The aim here is to find the share of C replaced by Ge at which Sc2C (CdI2 type) has a density of states near the Fermi level of 0.754 states/eV per atom, to within 0.004 states/eV per atom. The runs were done with r2SCAN+D3(BJ) in the unnamed plane-wave code. Calculations are available only at the following settings: 0, 5.56, 11.11 and 25 %.

The search begins at 5.56 %, which gives 0.744 states/eV per atom.

This falls short of the target, but a single run cannot tell which way to go. A second run at 11.11 % gives 0.753 states/eV per atom. This is within the tolerance of the target, so the search stops here after two runs.